Finding the biaxial strain in the (001) plane that gives Mn3Pt (P-4m2) a chosen volume per atom

At what biaxial strain in the (001) plane does the volume per atom of Mn3Pt (P-4m2) reach 12.484 Å³, within 0.020 Å³? We answer this with calculations using PBEsol in VASP 6.6.1. Only the following settings are available for runs: -2.25, -1.5, -0.75 and 0 %.

At 0 %, the starting point, the result is 12.597 Å³. Here stretching a crystal usually gives it more volume. With the value so far too high, that places the next run at -0.75 %, and the result there is 12.482 Å³. This result is close enough to the target of 12.484 Å³, and we stop here after two runs. Interpolated between the runs, the value would equal 12.484 Å³ at roughly -0.737 %.